### Selection of point defects in crystals that contain silicon by substitution energy

This memo describes a search among 9 point defects in crystals that contain silicon for one with a substitution energy of 4.9 eV, within 0.2 eV. Candidates are calculated one by one with r2SCAN+rVV10 in the unnamed code. The candidates and their change in volume per atom, as obtained in earlier calculations, are listed in the table below.

| candidate | crystal structure | defect | change in volume (%) |
|---|---|---|---|
| ZnSiN2 | Pna2_1 | In-doped, cell of 32 atoms | 3.79 |
| Si | diamond | Cr-doped, cell of 54 atoms | 0.28 |
| Ca2SiO4 | I4/mmm | H-doped, cell of 35 atoms | 1.02 |
| LuRu2Si2 | I4/mmm | In-doped, cell of 25 atoms | 2.77 |
| Nb2Si3C5 | P3m1 | B-doped, cell of 40 atoms | 0.55 |
| BaCuSi2P3 | P2_1/m | Al-doped, cell of 28 atoms | 0.24 |
| SiN2 | Pa-3 | Sn-doped, cell of 48 atoms | 2.92 |
| YScSi2O7 | C2 | Fe-doped, cell of 33 atoms | 1.21 |
| Ta2Si | I4/mcm | Ag-doped, cell of 24 atoms | 0.01 |

Previous results for point defects in crystals that contain silicon suggest that a larger change in volume per atom is mostly accompanied by a higher substitution energy. The next candidate is chosen on this basis.

The first candidate is In-doped ZnSiN2, whose substitution energy comes out as 6.0 eV.

With the result too high, a candidate with a smaller change in volume per atom is selected, namely Sn-doped SiN2 at 2.92 %. It yields 4.8 eV.

This is the crystal that was sought, and the search ends.